To identify a crystal with a band gap of 0.87 eV (tolerance 0.09 eV) among 13 crystals of three elements, candidates were calculated sequentially with PBE+D3(BJ) in Quantum ESPRESSO 7.5. Structures were taken from a prior relaxation with PBEsol.

The following table lists the candidates with their mean atomic masses, which are known beforehand.

```
candidate  structure  mean atomic mass (u)
KIO3             R3m                 42.80
NaCuO         I4/mmm                 34.18
Bi2SO2        I4/mmm                 96.40
Rb2HgO2       I4/mmm                 80.70
CaAgP          P-62m                 59.64
MgZnO2           R3m                 30.42
Ga3In2P5         R3m                 59.37
Al4As3P         Pmm2                 45.46
InAg2Au         F222                131.88
CdCuSi          Fmmm                 68.01
In2PN          P-4m2                 68.66
Cd3HgS4         P3m1                 83.26
Al2SnO5         Cmcm                 31.58
```

Among crystals of three elements, a higher mean atomic mass has mostly been found together with a smaller band gap in earlier results. This trend is used to select candidates.

First run: KIO3, with a band gap of 2.20 eV.

Above target. Next is Rb2HgO2, with a higher mean atomic mass (80.70 u). Result: 2.24 eV.

For Rb2HgO2, the value shifted in the wrong direction. The mean atomic mass therefore does not determine the result alone, and further candidates are needed. Since the value is above the target, InAg2Au is chosen next for its higher mean atomic mass of 131.88 u. It yields 0.00 eV.

Since the value is below the target, Bi2SO2 is chosen next for its lower mean atomic mass of 96.40 u. It yields 0.84 eV.

Result: Bi2SO2, with 0.84 eV. The target of 0.87 eV is met after four runs.